## Finding the share of O replaced by S at which MgZnCd2O4 (Amm2) attains a target density

Calculations with the unnamed plane-wave code at the PBE level were used to find the share of O replaced by S for which the density of MgZnCd2O4 (Amm2) lies within 0.08 g/cm³ of 4.05 g/cm³. Only a fixed set of settings could be run, namely 0, 25, 50, 75 and 100 %.

The first run, at 0 %, gave 5.20 g/cm³. Since the first result, taken at the outermost setting, was too high, only one direction was left to explore. The next run used 25 % and returned 4.79 g/cm³. From a straight line through the previous two runs, I estimated about 70 %. The nearest setting available was 75 %, where the value came out as 4.04 g/cm³. This is within the tolerance, so the search ended there after three runs.